**Adjusting biaxial strain in the (001) plane to set the band gap of SiGe2Sn3N8 (Pm)**

The aim is to find the biaxial strain in the (001) plane at which the band gap of SiGe2Sn3N8 (Pm) equals 2.90 eV to within 0.01 eV. Calculations were performed with PBE0@PBE in GPAW 26.7.0. Prior to these calculations, the crystal structures were relaxed with r2SCAN. The computed settings are restricted to -2, -1, 0, +1 and +2 %.

At −2 %, the first calculation yields 3.10 eV. A value that is too high at the very end of the range leaves only the settings on one side to be tried, and the search accordingly moved to 0 %, where the result was 3.04 eV. The last step went in the right direction but not far enough, so the next run was made further on, at +1 %. It gives 2.98 eV. Drawing a straight line through the last two points places the target at about +2.3 %. The run at +2 %, the nearest available setting, gives 2.90 eV. The result agrees with the target of 2.90 eV within the tolerance, so no further runs were made.

Table of all runs, in order of execution:

```
strain (%)  band gap (eV)
−2                   3.10
0                    3.04
1                    2.98
2                    2.90
```